### Finding the biaxial strain in the (001) plane at which CoNiB2 (Amm2) attains a target in-plane stress

Calculations with UPET at the PET-MAD-S 1.6 level were used to find the biaxial strain in the (001) plane for which the in-plane stress of CoNiB2 (Amm2) lies within 1.000 GPa of -6.812 GPa. I could run the calculations only at the following settings: -3, -1.5, +1.5 and +3 %.

My first calculation was made at +3 % and gave 11.694 GPa. The last result was too high, and because more stretching needs more tensile stress, the following run used -1.5 %. It returned -6.434 GPa. The result meets the target of -6.812 GPa within the tolerance, which ended the search after two runs.